Finding the share of In replaced by Ga at which Sc4AlIn3N8 (Cm) reaches a target lattice parameter b

Calculations with PET-MAD-S 1.6+D3(BJ) in UPET 0.3.1 were used to determine the share of In replaced by Ga at which Sc4AlIn3N8 (Cm) attains a lattice parameter b of 3.079 Å, within 0.007 Å. Within this study, runs can be made at 0, 33.3, 66.7 and 100 % and at no other setting.

Starting from 33.3 %, we obtain 3.136 Å. Being too high, the result alone does not indicate the way to go, so we tried 0 % next and obtained 3.174 Å. Going in the opposite direction, to 66.7 %, gives 3.095 Å. That step was correct in direction but too short. At 100 %, further on, the result is 3.060 Å. The search ended without a match. Although the target of 3.079 Å falls between the results for 66.7 % and 100 %, which are adjacent settings, both lie outside the tolerance. Of the two, 66.7 % comes closest (3.095 Å). A straight line between them reaches the target at roughly 82 %.